## Search over share of Ti replaced by Hf for a chosen Debye temperature of TiC (rock salt)

Using PET-OMAD-S in UPET 0.3.1, I searched for the share of Ti replaced by Hf at which TiC (rock salt) has a Debye temperature of 756.45 K, to within 40.00 K. The available runs cover 0, 25, 50, 75 and 100 % and nothing in between.

The run at 100 % comes out at 502.74 K.

My first run used a setting at one end of the available range, and the value came out too low. That left only the settings on one side. I ran 50 % next, and it gave 611.63 K.

That moved toward the target without reaching it. Next is 0 %, further on, which gives 862.36 K.

The linear estimate from the last two points is 21 %. I take 25 % as the nearest available setting. It gives 672.47 K.

No available setting hits the target of 756.45 K within the tolerance. It lies between the results of 0 % and 25 %, which are next to each other. Of these two, 25 % comes closest, giving 672.47 K. By a straight line between them, the target would be reached at about 14 %.

The table below gives every run, in the order in which I ran them.

| share replaced (%) | elastic Debye temperature (K) |
|---|---|
| 100 | 502.74 |
| 50 | 611.63 |
| 0 | 862.36 |
| 25 | 672.47 |